At which share of Bi replaced by Sb does the mean nearest-neighbour distance of CdSnBi2 (I-42d) reach 2.861 Å, within 0.004 Å? This was determined by PET-MAD-S 1.6 calculations in UPET. The available settings are limited to 0, 25, 50, 75 and 100 %.

The first run, at 50 %, gives 2.852 Å. Being below the target, the first value does not by itself indicate how to proceed, so 75 % is tried next and gives 2.836 Å.

Fitting a straight line to the two most recent points suggests about 36 %. The closest setting that can be used is 25 %, where the result is 2.861 Å. This value meets the target within the tolerance, and the search is therefore complete.

The following table gives all runs described above, in the order in which they were made.

```
share replaced (%)	mean nearest-neighbour distance (Å)
50	2.852
75	2.836
25	2.861
```